The question is which of these 12 films that contain oxygen has an ionisation energy of 5.85 eV, within 0.09 eV. The ionisation energy is calculated with LDA in VASP, one candidate at a time. All geometries come from an earlier relaxation with PBEsol. For each candidate, the band gap from earlier calculations is as follows.

```
candidate          crystal structure                     film  band gap (eV)
Si2N2O(010)                   Cmc2_1                    5.5 Å           2.57
AlInO3(11-20)                    R3c                   10.3 Å           1.82
Sc2InCu3O6(11-20)                  –  10 Å, In at the surface           0.99
Ti3SeO5(001)                       –  14 Å, Se at the surface           1.49
TaVO5(010)                    P2_1/m                    9.3 Å           1.04
MgO(10-10)                  wurtzite                    5.7 Å           2.92
Cd2SnO4(010)                    Pbam                    5.0 Å           0.90
In2CO(11-20)                   P-6m2                    3.9 Å           0.22
LaAgSO(100)                   P4/nmm                    8.1 Å           1.17
AlGaO3(11-20)                    R-3                    4.9 Å           2.07
LiAlO2(001)                 P4_12_12                   11.0 Å           3.83
SiO2(100)                   P4_12_12                    5.0 Å           5.54
```

Among films that contain oxygen, a larger band gap has mostly gone with a higher ionisation energy in earlier results, so the next candidate is chosen accordingly. The search begins with LaAgSO(100), which gives 4.30 eV. The result is below the target, so I moved to a crystal with a larger band gap, namely MgO(10-10) at 2.92 eV. It gives 5.90 eV. That result is within the tolerance of the target, so this is the crystal the search was after.